## Control of the transverse strain of Zn4TeSe2S (Pmm2) by the strain along [100] under uniaxial stress

Calculations with vdW-DF-cx in SIESTA 5.4.2 locate the strain along [100] under uniaxial stress at which the transverse strain of Zn4TeSe2S (Pmm2) comes to -0.36 %, accepting a deviation of 0.07 %. We compute this quantity only at -2, -1, +1 and +2 %.

The first run, at +2 %, gives -0.70 %. Because a crystal that is stretched in one direction usually shrinks across it and the present value is too low, we choose -1 % as the next setting. It gives 0.35 %. A linear estimate from the last two runs puts the target near +1.0 %, so we run at +1 %, the closest available setting, and obtain -0.35 %. This run satisfies the tolerance and completes the search.